We search 12 films that contain sulfur for an electron affinity of 3.976 eV, within 0.070 eV. Each candidate needs its own calculation. These use PBEsol in Quantum ESPRESSO. Earlier calculations give the band gap of every candidate. These values are listed below.

```
candidate	crystal structure	film	band gap (eV)
Cd5TeSe2S2(100)	I-4m2	6.5 Å	1.143
ZnHgSeS(11-20)	R3m	4.1 Å	1.710
SnS2(001)	Fd-3m	10.4 Å	0.856
CdPb3S4(11-20)	R-3m	10.2 Å	0.567
Mg2Zn2Te3S(010)	Cm	4.3 Å	2.749
HgS(110)	zinc blende	6.2 Å	0.813
ZnCd3Se3S(010)	Cm	4.2 Å	2.310
LiGaS2(11-20)	P3m1	11.4 Å	1.584
Zn5Se2S3(11-20)	R3m	7.7 Å	2.357
ZnCd3Se2S2(010)	Cm	4.1 Å	2.367
NaLaS2(110)	I4_1/amd	8.1 Å	2.401
Hg2SeS(110)	Pmc2_1	3.7 Å	0.860
```

Earlier data on films that contain sulfur help here. In these, the electron affinity is mostly smaller where the band gap is larger. This tells us which candidate to try. NaLaS2(110) is calculated first. Its electron affinity is 2.336 eV. This is too low. So we pick a crystal with a smaller band gap: CdPb3S4(11-20), with 0.567 eV. It gives 4.111 eV. A linear estimate from the last two results points to a band gap near 0.706 eV. The closest remaining candidate is HgS(110) (0.813 eV). The result is 4.704 eV. HgS(110) did not behave as the rule of thumb predicts. Its result moved away from the target. The band gap is only a rough guide. We go on. We are above the target. Next is LiGaS2(11-20), with a larger band gap of 1.584 eV. Its result is 4.283 eV. By a straight line through the last two results, we need a band gap of about 2.146 eV. ZnCd3Se3S(010) has 2.310 eV, the nearest value left. Its result is 3.657 eV. A straight line through the last two results puts the target at a band gap of about 1.940 eV. Of the remaining candidates, ZnHgSeS(11-20) comes nearest, with 1.710 eV. It gives 3.988 eV. The result is close enough to the target. This crystal is the answer.